**Biaxial strain in the (001) plane as a handle on the strain normal to the plane of SnSiO4 (Pc)**

Which biaxial strain in the (001) plane gives SnSiO4 (Pc) a strain normal to the plane of -0.409 %, within 0.080 %? Calculations with TPSS in VASP will tell us. Before guessing, remember that the setting can only be -2, -1, +1 and +2 %, because those are the runs we are able to do.

The first run, at -1 %, gives 0.393 %.

So far the result is too high. We know that a crystal that is stretched in a plane usually gets thinner across it. That points us to +1 %, which comes out at -0.420 %. Here the result is inside the tolerance, and the search is done after two runs.